At which pressure does the band gap of ZrHfO4 (P-4m2) come to 4.210 eV, within 0.005 eV? We answer this with calculations using PBEsol in VASP. The settings available for the runs were 0, 4, 8, 12 and 16 GPa, and no others.

We start at 0 GPa, which gives 4.223 eV. Because the starting setting was already at the edge of the range, a result that is too high leaves the search with only one direction to move in. Trying 4 GPa next gives 4.199 eV. Neither 0 GPa nor 4 GPa brings the result within the tolerance, although the target of 4.210 eV lies between the two, and no setting sits between them. The best we can do is 4 GPa, which gives 4.199 eV. Drawing a straight line between the two results, the target would be reached at about 2.2 GPa.